The exercise asked at which pressure the band gap of Zn2SeS (P3m1) reached 1.69 eV, within 0.01 eV. Calculations with PBE in GPAW 26.7.0 were used to answer it. Before these calculations, the crystal structures had been relaxed with PBEsol. Runs could be carried out only at 0, 0.5, 1, 1.5 and 2 GPa, so the search was restricted to these settings.

A first run was made at 0 GPa. It gave 1.59 eV.
With the first run at the end of the available range and its result too low, every remaining candidate lay on one side. We took 0.5 GPa next and obtained 1.61 eV.
A straight line through the last two runs reached the target at about 2.50 GPa. The nearest available setting was 2 GPa, which gave 1.69 eV.
This was within the tolerance of the target, and the search ended after three runs.